Worked exercise: searching crystals that contain selenium for a given minimum direct gap

The task is to find, among 14 crystals that contain selenium, one whose minimum direct gap is 2.429 eV to within 0.100 eV. Each candidate is calculated in turn with G0W0@PBE in VASP. Before these calculations, the structures were relaxed with a different method, PBEsol. For each candidate, the mean atomic mass is known in advance. It is listed here.

| candidate | mean atomic mass (u) |
|---|---|
| YTlSe2 (R-3m) | 112.81 |
| LiYSe2 (R-3m) | 63.45 |
| ZnCd2Te2Se (P3m1) | 104.06 |
| Cs2Pt3Se2S2 (Fmm2) | 119.24 |
| RuTeSe (Pmn2_1) | 102.55 |
| Cs2SeBr6 (Fm-3m) | 91.58 |
| BeSe (zinc blende) | 43.99 |
| TlBiTeSe (R3m) | 154.98 |
| Mg4Te2SeS (P-42m) | 57.93 |
| Y2TeSe2 (I-4m2) | 92.67 |
| Na2Li2TeSe (R3m) | 44.41 |
| NaLiCu2Se2 (P4mm) | 52.49 |
| MgScSe2I (I-4m2) | 70.82 |
| CaZnTeSe (P3m1) | 78.01 |

Since earlier results for crystals that contain selenium show the minimum direct gap mostly falling as the mean atomic mass rises, we choose candidates with this in mind.

1. A calculation for TlBiTeSe comes first and yields 0.473 eV.
2. Too low. We therefore choose YTlSe2, whose mean atomic mass is lower (112.81 u), and find 2.671 eV.
3. A straight line through the last two results puts the target at a mean atomic mass of about 117.45 u. Of the remaining crystals, Cs2Pt3Se2S2 comes nearest (119.24 u), and it gives 2.422 eV.

Since this crystal meets the target, the search is finished after three runs.